### Target mean nearest-neighbour distance for ZnSnB4 (Pmmm) and the pressure that gets there

Aim: find the pressure at which ZnSnB4 (Pmmm) has a mean nearest-neighbour distance of 2.0146 Å, within 0.0030 Å. The runs use r2SCAN in VASP. Runs can only be done at 0, 4, 8 and 16 GPa. Nothing in between is available.

We begin at 0 GPa, which gives 2.0480 Å. Because pressure usually brings the atoms closer together, and the current value is too high, 4 GPa is the setting to try next. It gives 2.0304 Å. By a linear estimate the target sits at about 7.6 GPa, so the next run is at the nearest available setting, 8 GPa. Result: 2.0136 Å. This meets the target of 2.0146 Å to within the tolerance, and the search ends.